Sought: a crystal among 12 crystals that contain lanthanum whose mean nearest-neighbour distance is 2.63 Å, within 0.03 Å. The mean nearest-neighbour distance is obtained with PBE+D3(BJ) in CP2K, for one candidate at a time. The candidates are listed below together with their known mean atomic mass.

```
candidate	structure	mean atomic mass (u)
LaAl2Pb2	P-3m1	121.5
LaAlSe3	I-4m2	80.6
LaBi2	Cmmm	185.6
LaAl2Ge2	P-3m1	67.6
LaAgSO	P4/nmm	73.7
LaAlTe3	P3m1	109.7
LaAgSO	P3m1	73.7
LaIO	P4/nmm	93.9
LaTe3	Cmcm	130.4
LaAgO2	R-3m	69.7
LaGaAs	I-4m2	94.5
La4Te3S3	R3m	103.5
```

Among crystals that contain lanthanum, a higher mean atomic mass has mostly been found together with a larger mean nearest-neighbour distance in earlier results, and the selection was guided accordingly.

The calculation for the first candidate, LaIO, yields 2.76 Å. Since the value is too high, a candidate with a lower mean atomic mass is chosen. LaAlSe3 (80.6 u) gives 2.64 Å. The target of 2.63 Å is matched within the tolerance by this crystal, and the search was closed after two runs.